**Identification of a crystal with a specified c-axis lattice thermal conductivity at 300 K among crystals that contain magnesium**

The aim is to identify, among 9 crystals that contain magnesium, one with a c-axis lattice thermal conductivity at 300 K of 12 W/(m K) within 1 W/(m K). The candidates are calculated one after the other with PBEsol in the unnamed code.

The transverse speed of sound of each candidate is known from earlier calculations and is listed in the table below.

```
candidate            transverse speed of sound (km/s)
MgHgTe2 (P3m1)                                  1.431
Mg2Zn2CdSe5 (I-4m2)                             2.046
MgAg2SnSe4 (I-42m)                              1.559
MgZn4S5 (I-4m2)                                 2.820
MgAg2SnS4 (I-42m)                               1.857
Mg2Zn2CdTe5 (I-4m2)                             1.785
Mg2Zn2CdS5 (I-4m2)                              2.563
Mg2Zn3SeS4 (I-4m2)                              2.604
MgTiO3 (R3c)                                    4.622
```

The selection makes use of the observation, from earlier results for crystals that contain magnesium, that a higher transverse speed of sound is mostly accompanied by a higher c-axis lattice thermal conductivity at 300 K.

The search begins with MgAg2SnSe4, and its c-axis lattice thermal conductivity at 300 K is found to be 1 W/(m K). The value is too low. The next candidate is therefore MgZn4S5, whose transverse speed of sound is higher, at 2.820 km/s, and for which 12 W/(m K) is obtained. Since this value lies within the tolerance, the crystal is identified as the one that was sought, two runs having been made in all.